Calculations with PBE+D3(BJ) in the unnamed plane-wave code are used to find the share of W replaced by Mo that gives NbW3Te8 (Pm) a lattice parameter b of 3.503 Å, with a tolerance of 0.001 Å. Runs are available at 0, 33.3, 66.7 and 100 % and at no intermediate or further settings.

Starting at 33.3 %, the calculated value is 3.498 Å.

This is too low. Since one run does not show which direction to go, a second run is made at 0 %. It gives 3.502 Å.

This is within the tolerance, so the search ends after two runs.